Among 16 crystals of space group R-3m, which one has an effective electron mass of 0.352 mₑ, within 0.020 mₑ? We calculate the effective electron mass one candidate at a time with PBEsol in VASP 6.6.1.

Each candidate's minimum direct gap is already known from earlier calculations, and the table below lists them:

```
candidate	minimum direct gap (eV)
AlAuS2	2.00
KYF4	7.22
NaYF4	6.78
BaCdCl2F2	3.16
Li4HgP2	1.48
RbYO2	3.73
BaSnS2	1.26
SrPb2P2O8	3.96
Ge5SnN8	1.32
RbYF4	7.16
Ba2HgB2O6	1.61
Cs3RbI3Cl	3.67
Sc2Al2GaN5	1.51
HfZnN2	2.58
B6Sb	2.38
Ba2CuIO2	2.15
```

Earlier results for crystals of space group R-3m show that a larger minimum direct gap mostly goes with a larger effective electron mass, and we use that to pick the next candidate.

1. The first candidate is RbYF4, with an effective electron mass of 0.520 mₑ.
2. The result is too high, so a crystal with a smaller minimum direct gap comes next: SrPb2P2O8, with a minimum direct gap of 3.96 eV. It gives 0.596 mₑ.
3. The result for SrPb2P2O8 moved away from the target, against the rule of thumb, so the minimum direct gap isn't the whole story. Still, the search goes on. We're above the target, so we pick BaSnS2, whose minimum direct gap of 1.26 eV is smaller. That gives 0.267 mₑ.
4. Following a straight line through the last two results lands at a minimum direct gap near 1.96 eV. AlAuS2, at 2.00 eV, is the nearest remaining match, and it gives 0.295 mₑ.
5. The linear estimate from the last two results is a minimum direct gap of about 3.51 eV. Of those left, Cs3RbI3Cl is nearest, with 3.67 eV, and it comes out at 0.347 mₑ.

That matches the target of 0.352 mₑ, so this is the crystal the search was after.